## Control of the lattice parameter c of BaHfInSi2 (Cmmm) by pressure

Using VASP with PBE, we search for the pressure that brings the lattice parameter c of BaHfInSi2 (Cmmm) to 3.8903 Å within 0.0010 Å. Calculations are available only at 0, 0.5, 1 and 1.5 GPa.

The first run, at 0 GPa, gives 3.8942 Å.

The value is too high. Since pressure usually shortens the lattice parameters, the next setting is 0.5 GPa, which gives 3.8872 Å. Between the adjacent settings 0 GPa and 0.5 GPa, the result crosses the target of 3.8903 Å without either falling within tolerance. 0.5 GPa is closest, with 3.8872 Å. Linear interpolation gives about 0.28 GPa.